## Finding the pressure that gives AlS (P6_3/mmc) the minimum direct gap we want

This example shows how to search for the pressure that brings the minimum direct gap of AlS (P6_3/mmc) to 2.33 eV, within 0.01 eV. Each run is an optPBE-vdW calculation in VASP. Runs are possible at 0, 1.5, 3 and 6 GPa, and at no other settings in between or beyond these.

The first run, at 0 GPa, gives 2.53 eV.

Our first run sat at one end of the range of settings, and the value it gave was too high. The only way forward is towards the other end, so we try 1.5 GPa next and obtain 2.45 eV.

Fitting a straight line to the last two runs puts the target at about 3.8 GPa. Running at the nearest available setting, 3 GPa, we obtain 2.40 eV.

A straight line through the last two runs reaches the target at about 5.1 GPa. The nearest setting available is 6 GPa, which gives 2.33 eV.

This is near enough to 2.33 eV, so we stop after four runs.